At which share of Ge replaced by Si does the lattice parameter c of ZnGeN2 (Pna2_1) reach 5.029 Å, within 0.008 Å? We answer this with LDA calculations in VASP. The accessible settings are restricted to 0, 25, 50, 75 and 100 %.

The run at 50 % returns 5.072 Å. This is too high, and one run does not show the direction, so a second run follows at 0 %. It gives 5.148 Å. From a straight line through the last two points, the target lies near 78 %. The run at 75 %, closest to it, yields 5.032 Å. This meets the target of 5.029 Å within tolerance, ending the search after three runs.